**Search over biaxial strain in the (0001) plane for a target density in NaAgBrCl (R3m)**

At which biaxial strain in the (0001) plane does the density of NaAgBrCl (R3m) come to 4.16 g/cm³, within 0.01 g/cm³? PBE calculations in VASP 6.6.1 were used to find out. No runs could be made outside the settings 0, +1, +2 and +3 %.

The first run, at +3 %, gave 4.09 g/cm³. The last result was too low. The next setting, +1 %, was chosen on the side indicated by the fact that stretching a crystal usually lowers its density. It gave 4.16 g/cm³. This satisfied the target value, 4.16 g/cm³, within the tolerance. The search was stopped after two runs.